# Required pressure for a target mean nearest-neighbour distance in Ag (hcp)

The mean nearest-neighbour distance of Ag (hcp) depends on the pressure. Target: 2.859 Å, tolerance 0.002 Å. Each run is an r2SCAN calculation in the unnamed plane-wave code. Results can be obtained only for 0, 1.5, 3 and 4.5 GPa.

Start at 0 GPa. Result: 2.884 Å. Current result: too high. From physics, pressure usually brings the atoms closer together. So the search moves to 3 GPa. Result: 2.859 Å. The target was 2.859 Å. This result is within the tolerance, so the search stops.